The question here is the strain along [001] under uniaxial stress at which Ge4Se3S (Pm) attains a uniaxial stress of 0.253 GPa, within 0.050 GPa, and it is answered by calculations with rev-vdW-DF2 in VASP. Runs could be performed at -1, -0.5, +0.5 and +1 % and at no other settings.

The first run, at -0.5 %, gives -0.260 GPa. The value so far was too low. Since more stretching needs more tensile stress, the next run moved to +0.5 %, which gave 0.247 GPa. That result is within the tolerance, and no further runs were needed.